At which pressure does the lattice parameter b of MgZnCdO3 (Cm) come to 3.29 Å, within 0.01 Å? Calculations with MACE-MPA-0, run in MACE, are used to settle this. Calculations are limited to a fixed set of settings, namely 0, 4, 8 and 12 GPa.

The first run, at 4 GPa, gives 3.32 Å. It is known that pressure usually shortens the lattice parameters. With the value so far too high, the workflow continues on the side this indicates and calculates 12 GPa, which yields 3.27 Å. Following a straight line through the previous two runs, the target should lie near 8.8 GPa. The nearest setting that can be used is 8 GPa, and it yields 3.29 Å. With this, the target of 3.29 Å is met within the tolerance, and no further runs are needed.